A screen of crystals of space group P3m1 for a given elastic constant C44

Which of 9 crystals of space group P3m1 has an elastic constant C44 of 36.4 GPa, within 1.0 GPa? We calculate the elastic constant C44 for one candidate at a time, with PET-MAD-S 1.6 in UPET. Below is the mean nearest-neighbour distance of each candidate, as found in earlier calculations.

```
candidate	mean nearest-neighbour distance (Å)
MgHg5Se3S3	2.5816
AlGa4InP6	2.3787
Ge8Sn4Te8SeS3	2.7894
Al4Sb2AsP	2.5067
CdSiSb2	2.6280
V2WCN2	2.1013
Mg3Hg3Te4Se2	2.7325
MgBeHg2Te4	2.6789
AlGa3Sb2P2	2.4617
```

Earlier results for crystals of space group P3m1 show a pattern. Those with a larger mean nearest-neighbour distance mostly have a lower elastic constant C44. We use this to choose the next candidate. Our first choice is Al4Sb2AsP. The calculated elastic constant C44 is 28.7 GPa. This lies below the target. So we move to a smaller mean nearest-neighbour distance. AlGa3Sb2P2 has 2.4617 Å and gives 31.2 GPa. Linear estimate puts the mean nearest-neighbour distance at about 2.3681 Å, so AlGa4InP6 (2.3787 Å) is next. It gives 36.8 GPa. This is the crystal we want. It took three runs to find it.